# Searching crystals that contain magnesium for a target band gap

We search 11 crystals that contain magnesium for a band gap of 1.1 eV within 0.2 eV, computing one candidate at a time with PBEsol in CP2K. You start from structures that were already relaxed with r2SCAN.

The table below lists the mean atomic mass of every candidate, which is already known.

```
candidate	mean atomic mass (u)
MgCdSe2 (P3m1)	74
MgPb3S4 (R-3m)	97
Mg2ZnCdSe4 (P4/mmm)	68
MgCdSi4Sn2O12 (C2)	34
MgZn4S5 (I-4m2)	45
Li2MgZrO4 (I-4m2)	24
MgAg2C2O6 (R-3)	33
LaLuMgO4 (Aem2)	57
MgHfAl2O6 (P4/mmm)	35
BaMg2 (P6_3/mmc)	62
BaMgC2O6 (R-3m)	28
```

The choice follows a trend from earlier results for crystals that contain magnesium. Where the mean atomic mass is higher, the band gap is mostly smaller.

BaMgC2O6 comes first, with a band gap of 4.1 eV. To bring the value down, you take MgCdSe2, with a higher mean atomic mass (74 u), and obtain 1.1 eV. The value is close enough to 1.1 eV, so this crystal is the answer.